This search looked for a crystal among 9 crystals of space group C2/m that contain nitrogen whose density of states near the Fermi level came to 0.263 states/eV per atom within 0.004 states/eV per atom, calculating each candidate in turn with PBE in Quantum ESPRESSO 7.5.

The following table gives the mean nearest-neighbour distance of the candidates, as found in earlier calculations.

| candidate | mean nearest-neighbour distance (Å) |
|---|---|
| Ti5C2N3 | 2.131 |
| ZrHfN2 | 2.265 |
| Zr3Ti2N5 | 2.187 |
| Zr2CN | 2.314 |
| Hf3TiN4 | 2.221 |
| Zr2Ti3N5 | 2.143 |
| Zr2TiNbN4 | 2.198 |
| Zr2Hf3N5 | 2.260 |
| Zr4TiN5 | 2.234 |

Earlier results for crystals of space group C2/m that contain nitrogen had shown that those with a larger mean nearest-neighbour distance mostly had a lower density of states near the Fermi level. This guided the choice of candidates.

The first candidate was Ti5C2N3, with a density of states near the Fermi level of 0.354 states/eV per atom.

A result that high called for a larger mean nearest-neighbour distance. The next candidate, Zr4TiN5, with a mean nearest-neighbour distance of 2.234 Å, gave 0.384 states/eV per atom.

Contrary to the rule of thumb, Zr4TiN5 gave a result further from the target. The mean nearest-neighbour distance evidently did not decide everything, and the search continued. A result that high called for a larger mean nearest-neighbour distance. The next candidate, Zr2CN, with a mean nearest-neighbour distance of 2.314 Å, gave 0.264 states/eV per atom.

With this result, the crystal that had been sought was found after three runs.